The objective was a density of 14.327 g/cm³ (tolerance 0.008 g/cm³) for TaC (rock salt), adjusted through the strain along [111] under uniaxial stress. Runs were done in UPET 0.3.1 with PET-OMat-S. The available runs covered -3, -2, -1 and 0 %, and nothing in between or beyond.

Run one was done at 0 % and gave 14.277 g/cm³. The last result was too low. The next setting, −1 %, was chosen on the side indicated by the fact that stretching a crystal usually lowers its density. It gave 14.327 g/cm³. This satisfied the target value, 14.327 g/cm³, within the tolerance. The search was stopped after two runs.